**A target ionisation energy among films that contain lithium**

Target: an ionisation energy of 7.433 eV, within 0.090 eV, among 8 films that contain lithium. Each candidate is calculated with LDA in GPAW 26.7.0, one after the other. A prior relaxation with PBE provided the crystal structures for these calculations. For each candidate, the band gap is already known from earlier calculations:

| candidate | crystal structure | film | band gap (eV) |
|---|---|---|---|
| Li2SO4(100) | P2_1/c | 8.1 Å | 5.790 |
| Li2WGeO6(11-20) | R-3 | 10.1 Å | 2.061 |
| LiBC5(010) | – | 12 Å, C at the surface | 0.252 |
| LiAgF2(110) | Pmn2_1 | 8.5 Å | 1.636 |
| LiO(11-20) | P6_3/mmc | 7.9 Å | 1.752 |
| LiNbO2(11-20) | P6_3/mmc | 7.3 Å | 0.341 |
| Li2AlGaO4(010) | C2/m | 7.2 Å | 2.487 |
| LiP5(100) | Pna2_1 | 5.2 Å | 0.615 |

The choice of candidate follows a trend from earlier results for films that contain lithium: where the band gap is larger, the ionisation energy is mostly higher as well.

1. For LiBC5(010), the first candidate, the result is 5.252 eV.
2. With the value too low, Li2AlGaO4(010) follows, with a larger band gap of 2.487 eV. It yields 6.144 eV.
3. The linear estimate from the last two results is a band gap of about 5.717 eV. The closest remaining candidate is Li2SO4(100), with 5.790 eV. It gives 7.459 eV.

With this value inside the tolerance, the crystal is the one sought, and the workflow finishes after three runs.